## Pressure needed for a chosen maximum zone-centre phonon frequency without LO shift in ScPbPBr2 (P-6m2)

I want the pressure at which the maximum zone-centre phonon frequency without LO shift of ScPbPBr2 (P-6m2) reaches 399.5 cm⁻¹, within 3.0 cm⁻¹. I calculate it with rVV10 in the unnamed code. Only 0, 1.5, 3 and 4.5 GPa can be computed, so I stay with those.

First run, at 0 GPa: 379.6 cm⁻¹. I started at one end of the available settings and the value was too low. Every remaining setting lies on one side. With 1.5 GPa the value is 400.7 cm⁻¹. That is within the tolerance, so I stop here. An interpolation between runs puts 399.5 cm⁻¹ at about 1.41 GPa.